**A target band gap among crystals of space group P3m1**

Among 11 crystals of space group P3m1, the task is to identify a crystal whose band gap equals 0.590 eV within 0.100 eV. Each candidate in turn is calculated with HSE06 in VASP 6.6.1. Before these calculations, the structures were relaxed with a different method, PBE. The table below lists the candidates together with their mean atomic mass, which is already known.

```
candidate     mean atomic mass (u)
ZnBe2Cd3Se5S                    71
GaIn2AsN2                       67
LaYO3                           55
Mg2ZnCdO4                       36
Ge2SnTeSe2                      92
LaGdSeO2                        81
Pb3Te2Se                       159
MnZnSeS                         58
Hg4TeSeS2                      134
GaIn2SbAs2                      95
Ga3Sb2As                        88
```

Earlier results suggest a useful rule for crystals of space group P3m1: where the mean atomic mass is higher, the band gap is mostly smaller. The search followed this rule in choosing candidates.

1. For ZnBe2Cd3Se5S, the first candidate, the band gap is 1.669 eV.
2. The value exceeds the target, and the search therefore moves to a higher mean atomic mass. For Ge2SnTeSe2, with a mean atomic mass of 92 u, the result is 0.642 eV.

With this result the search is complete: this crystal is the one that was looked for, and it took two runs to find it.